The question was which of 16 crystals of space group P4/mmm came to a shear modulus of 63 GPa, within 2 GPa. Candidates were calculated one after the other with MACE-MPA-0 in MACE 0.3.16. For each candidate the mean nearest-neighbour distance had been calculated before. The table gives these values.

| candidate | mean nearest-neighbour distance (Å) |
|---|---|
| SrMgTe2 | 3.21 |
| Ba2ScBiO6 | 2.28 |
| Fe5CoNiPt | 2.53 |
| BaAl2SnO6 | 2.05 |
| Ni8CN | 2.00 |
| CsCaI2Cl | 3.17 |
| CaAl2PbO6 | 2.06 |
| TiRuPb2O6 | 2.14 |
| Mn2FeNi | 2.49 |
| TiNiSi4 | 2.40 |
| ZnCdO2 | 2.29 |
| YPbPTe | 3.07 |
| ZrZn4Bi2P2 | 2.57 |
| In2Pt8Te | 2.79 |
| Hf2ZnPd | 2.87 |
| MnCo3 | 2.45 |

Guide for the choice: in earlier results for crystals of space group P4/mmm, those with a larger mean nearest-neighbour distance mostly had a lower shear modulus. Run 1 was on In2Pt8Te. The shear modulus came to 43 GPa. Below target, so the search went to TiNiSi4, whose mean nearest-neighbour distance of 2.40 Å is smaller. Result: 71 GPa. A straight line through the last two results put the target at a mean nearest-neighbour distance of about 2.51 Å. Of those left, Mn2FeNi came nearest (2.49 Å) and gave 64 GPa. That matched the target of 63 GPa within the tolerance, and the search among crystals stopped here.